We search for the share of Sc replaced by Ni that sets the volume per atom of ScAl (CsCl type) to 11.826 Å³ within 0.300 Å³. Each run uses PBEsol in Quantum ESPRESSO. Calculations are available only at 0, 25, 50, 75 and 100 %.

We begin with 0 %, which gives 18.674 Å³. A value that is too high results from the first, extreme setting. Only the settings on one side stay in play. 50 % follows and gives 15.281 Å³. The direction is correct and the distance is not yet sufficient. A run at 75 % returns 13.558 Å³. We are moving in the right direction. The step was too small, so we try 100 %. The result is 11.718 Å³. This is within the tolerance, so no further run is needed. The exact value 11.826 Å³ corresponds to roughly 98.5 %, by interpolation between the runs.